Selection of a crystal by density from crystals that contain silicon

One candidate at a time, r2SCAN calculations in GPAW give the density of 11 crystals that contain silicon, until one reaches 2.8 g/cm³ within 0.3 g/cm³.

For all candidates, the mean atomic mass is known beforehand:

```
candidate              mean atomic mass (u)
Si12GeSnC10 (Amm2)                       27
LiPtSi (half-Heusler)                    77
Si5Ge11 (P3m1)                           59
LiCoIrSi (F-43m)                         72
Mg2Si (antifluorite)                     26
Be2SiGeP4 (I-4)                          30
PtSi (Pmmn)                             112
TiTaSi (P3_212)                          86
ZrHfTi2Si4Ge4 (C222)                     64
HfTi3Si4Ge4 (C2)                         60
TiNbMoSi6 (P2)                           45
```

In crystals that contain silicon, earlier results link a higher mean atomic mass mostly to a higher density. This trend guides which candidate comes next.

First, TiNbMoSi6 is calculated: 5.3 g/cm³. The value is above the target. A candidate with a lower mean atomic mass, Mg2Si at 26 u, gives 2.0 g/cm³. By a straight line through the two latest results, the target lies near a mean atomic mass of 31 u. Be2SiGeP4, at 30 u, is nearest and gives 2.9 g/cm³. This crystal satisfies the target within tolerance and is the one sought.